The question for this entry: at which biaxial strain in the (0001) plane does the density of VCr3Si4 (R3) reach 5.16 g/cm³, within 0.01 g/cm³? We answer it with PW91 calculations in GPAW. Runs are possible only at 0, +0.8, +1.6 and +2.4 %.

Our first setting is 0 %. It gives 5.32 g/cm³. The value so far is too high. Since stretching a crystal usually lowers its density, the next setting to try is +1.6 %, which gives 5.21 g/cm³. The linear estimate from the two latest results is about +2.33 %. At +2.4 %, the nearest available setting, the result is 5.16 g/cm³. That meets the target of 5.16 g/cm³ within the tolerance, so no further runs are needed.

For reference, here are all the runs from this entry, in the order they were done.

\begin{tabular}{lr}
\hline
strain (\%) & density (g/cm³) \\
\hline
0 & 5.32 \\
1.6 & 5.21 \\
2.4 & 5.16 \\
\hline
\end{tabular}